The search seeks, among 15 crystals that contain germanium, one with an effective electron mass of 0.43 mₑ to within 0.01 mₑ, calculating each candidate in turn with AM05 in VASP. Structures had previously been relaxed with PBE. From earlier calculations, the candidates have the following band gaps.

| candidate | structure | band gap (eV) |
|---|---|---|
| Si2GeO6 | C222 | 4.343 |
| SiGe2SnO8 | Immm | 1.647 |
| ZrSi3Ge2N8 | C2/m | 1.109 |
| ZnCdGe2O6 | R3 | 1.823 |
| ZrGeO4 | P-4m2 | 0.979 |
| Ge2N2O | Cmc2_1 | 2.507 |
| ZrGe3Sn2O9 | P-3m1 | 2.023 |
| Si2GeN4 | Pm | 3.410 |
| Li2GeSe3 | Cc | 1.583 |
| MgZnGe2O6 | R3 | 2.752 |
| MgZnSiGeO6 | R3 | 3.398 |
| Si3GeO8 | Immm | 3.407 |
| ZnCdGeSnO6 | R3 | 1.508 |
| Ge2Sn3O10 | Cmmm | 0.654 |
| Si2GeSnO8 | P2/m | 2.146 |

For crystals that contain germanium, earlier results indicate that the effective electron mass mostly rises with the band gap: a larger band gap usually means a larger effective electron mass. This informs the selection. Si2GeO6 is taken first and gives 0.56 mₑ. To lower the result, MgZnGe2O6, with a smaller band gap of 2.752 eV, is calculated next: 0.27 mₑ. The last two results, joined by a straight line, point to a band gap near 3.630 eV. Among those left, Si2GeN4 at 3.410 eV is closest, and it gives 0.40 mₑ. The results so far and the search rule place the sought crystal at a band gap between 3.410 eV and 4.343 eV, but none of the remaining candidates falls in this range. The closest result, 0.40 mₑ, was obtained for Si2GeN4.